## Formation energy among crystals that contain titanium

Task: among 16 crystals that contain titanium, find one with a formation energy of -2.23 eV/atom, within 0.08 eV/atom. Each candidate is calculated in turn with PBEsol in VASP.

Earlier calculations give the mean nearest-neighbour distance of each candidate. The table lists them.

| candidate | mean nearest-neighbour distance (Å) |
|---|---|
| Ti2TaSiC2 (P3m1) | 2.2133 |
| HfTiCO (R3m) | 2.1765 |
| TiMnZnPb (Pmm2) | 2.6530 |
| ZrTi3S6O2 (Amm2) | 2.1614 |
| HfTiC2 (Pmmn) | 2.1941 |
| CaTi2PbO6 (Imm2) | 2.0253 |
| TiVSi3Ge (C2) | 2.5076 |
| Ti2FeNiO6 (R3) | 1.9144 |
| Ti3Al (P6_3/mmc) | 2.7933 |
| CsTiCl3 (cubic perovskite) | 2.7092 |
| Hf2Ti2NbC5 (Imm2) | 2.1965 |
| ZrHf2Ti2N5 (Imm2) | 2.1665 |
| ZrHfTiN3 (P3m1) | 2.1905 |
| TiNi2PdSi8 (Cmmm) | 2.3702 |
| Ti2S (CdI2 type) | 2.3802 |
| Ti2MnPbO6 (P4/mmm) | 2.0704 |

Among crystals that contain titanium, earlier results link mean nearest-neighbour distance and formation energy. A larger mean nearest-neighbour distance mostly means a higher formation energy. We pick candidates on that basis.

The calculation for TiMnZnPb comes first. It gives a formation energy of 0.19 eV/atom. This is too high, so we need a smaller mean nearest-neighbour distance. Ti2FeNiO6 has 1.9144 Å. Its result is -2.22 eV/atom. This meets the target. Ti2FeNiO6 has -2.22 eV/atom.